**Tuning the volume per atom of TaCo3 (R-3m) through the pressure**

This search looks for the pressure at which the volume per atom of TaCo3 (R-3m) equals 11.039 Å³, with a tolerance of 0.030 Å³. The calculations are done with PBEsol in VASP 6.6.1. Runs can be performed at 0, 5, 10 and 15 GPa and at no other settings.

The search begins at 0 GPa, which gives 11.528 Å³. The current result is too high, and pressure lowers the volume per atom. This points to 5 GPa as the next setting. The run there gives 11.328 Å³.

The last two runs, joined by a straight line, meet the target near 12.2 GPa. Of the available settings, 10 GPa is closest. It gives 11.145 Å³. A linear estimate from the last two results puts the target near 12.9 GPa. The closest setting available, 15 GPa, gives 10.977 Å³. No available setting reaches the target of 11.039 Å³ within the tolerance. It lies between the results for the neighbouring settings 10 GPa and 15 GPa. The closer of these is 15 GPa, which gives 10.977 Å³. By linear interpolation, the target would be reached at about 13.2 GPa.